For GeTe (R3m), I want the biaxial strain in the (0001) plane that puts the mean nearest-neighbour distance at 2.7948 Å, within 0.0030 Å. The runs use r2SCAN in GPAW. I could only run the calculations at -2, -1, 0, +1 and +2 %.

I start at +2 %, which gives 2.8387 Å. The value so far is too high. Since stretching a crystal usually moves its atoms apart, I moved to 0 %, which gave 2.8098 Å. Drawing a straight line through the last two results, I expect the target at about −1.0 %. At −1 %, the nearest setting, I get 2.7956 Å. This is within the tolerance, so I stopped after three runs.